The goal: among 12 crystals that contain zirconium, find a mean nearest-neighbour distance of 2.6644 Å. Within 0.0200 Å is fine. The mean nearest-neighbour distance comes from HSE06, run in the unnamed plane-wave code, candidate by candidate. Here's the mean atomic mass of each candidate. That part is known already.

| candidate | structure | mean atomic mass (u) |
|---|---|---|
| Zr2C | CdI2 type | 64.82 |
| ZrHfNb2N4 | P3m1 | 63.94 |
| ZrHfO4 | Pc | 55.62 |
| ZrTiV2O8 | P1 | 30.75 |
| ZrNbN2 | P4/mmm | 53.04 |
| Zr4Ti4Ag3Au | I4mm | 89.75 |
| ZrMnIrGe | F-43m | 102.75 |
| ZrTiCN | R3m | 41.28 |
| ZrHf3N4 | Pmmm | 85.34 |
| Zr2CN | Pnnm | 52.12 |
| Zr3Al3PdIr2 | P-62m | 93.94 |
| ZrTaNb2N4 | P3m1 | 64.25 |

Here is a useful trend. Among crystals that contain zirconium, when the mean atomic mass is higher, the mean nearest-neighbour distance is mostly larger too. Earlier results show this. We follow it.

First candidate: ZrTiCN. Result: 2.1989 Å.

Below target. Next is ZrHf3N4, whose mean atomic mass is higher, at 85.34 u. We get 2.2521 Å.

Too low. So next we want a higher mean atomic mass. That's ZrMnIrGe, at 102.75 u. It gives 2.6784 Å.

Good. This is the crystal we wanted.